Among 14 crystals that contain zinc, one with a minimum direct gap of 3.7 eV, within 0.1 eV, is sought. Each candidate gets a separate PBE calculation in FLEUR. All calculations use structures previously relaxed with LDA.

For guidance, the mean atomic mass of each candidate is given here.

```json
[
  {"candidate": "ZnSe (wurtzite)", "mean atomic mass (u)": 72},
  {"candidate": "Mg2ZnO3 (P-3m1)", "mean atomic mass (u)": 27},
  {"candidate": "MgZnSe2 (P3m1)", "mean atomic mass (u)": 62},
  {"candidate": "Mg3ZnO4 (R-3m)", "mean atomic mass (u)": 25},
  {"candidate": "Zn4SeS3 (P3m1)", "mean atomic mass (u)": 55},
  {"candidate": "Zn6SeS5 (P3m1)", "mean atomic mass (u)": 53},
  {"candidate": "ZnO (rock salt)", "mean atomic mass (u)": 41},
  {"candidate": "Zn3Te2Se (P3m1)", "mean atomic mass (u)": 88},
  {"candidate": "Zn5CdS6 (P3m1)", "mean atomic mass (u)": 53},
  {"candidate": "ZnO (P4_2/mnm)", "mean atomic mass (u)": 41},
  {"candidate": "Mg4ZnO5 (Immm)", "mean atomic mass (u)": 24},
  {"candidate": "ZnCdHgTe3 (Imm2)", "mean atomic mass (u)": 127},
  {"candidate": "Mg3ZnO4 (Pm-3m)", "mean atomic mass (u)": 25},
  {"candidate": "Zn5CdTe6 (P3m1)", "mean atomic mass (u)": 100}
]
```

Earlier results for crystals that contain zinc show that a higher mean atomic mass mostly goes with a smaller minimum direct gap. This guides the choice.

First calculated is Zn4SeS3: 1.9 eV.

Since the result lies below the target, Mg4ZnO5 comes next, with a lower mean atomic mass of 24 u. Its value is 3.9 eV.

A linear estimate gives a mean atomic mass of about 27 u for the target. Among those left, Mg2ZnO3 with 27 u is closest, and its value is 3.5 eV.

Below the target. Next is Mg3ZnO4 (R-3m), whose mean atomic mass is lower at 25 u, giving 3.7 eV.

This crystal is the one sought, and the search ends.